We want the biaxial strain in the (110) plane at which LuNi2B2C (I4/mmm) has a volume per atom of 10.65 Å³, with a tolerance of 0.03 Å³. Each run is a PBEsol calculation in VASP 6.6.1. For this question, the set of allowed settings is fixed: 0, +1.2, +2.4 and +3.6 %.

Run 1 is at 0 % and gives 10.27 Å³. At this point the result is too low. It is known that stretching a crystal usually gives it more volume. Applying this, the next setting is +2.4 %, and the run gives 10.64 Å³. This is within the tolerance, so the search ends.